The task is to find a thickness of a film with (110) faces for CoSi2 (fluorite). At that thickness of a film with (110) faces, the surface energy should be 1.980 J/m², within 0.002 J/m². Calculations with PBEsol in GPAW answer this. The settings at which a calculation may be performed are restricted to 3.8, 5.6, 7.5 and 9.4 Å.

The search begins at 5.6 Å. There the value is 1.948 J/m². The result falls short of the target. A second run is needed to find the direction. At 7.5 Å the value is 1.976 J/m². The last step went the right way but not far enough. So the next run is further on, at 9.4 Å. It gives 1.981 J/m². This result is within the tolerance. In total the search used three runs.